Tuning the volume per atom of SiC (P3m1) through the biaxial strain in the (10-10) plane

At which biaxial strain in the (10-10) plane does the volume per atom of SiC (P3m1) reach 10.718 Å³, to within 0.010 Å³? Calculations with PBE in GPAW 26.7.0 answer the question. The available runs cover -0.5, 0, +0.5 and +1 % and nothing in between.

A first run at 0 % returns 10.547 Å³. It is known that stretching a crystal usually gives it more volume. With the current value too low, the search moves to +0.5 % and obtains 10.635 Å³. The last two results, joined by a straight line, suggest about +0.97 %. At +1 %, the nearest setting on offer, the value is 10.725 Å³. The value meets the target of 10.718 Å³ within the tolerance. The search is complete after three runs.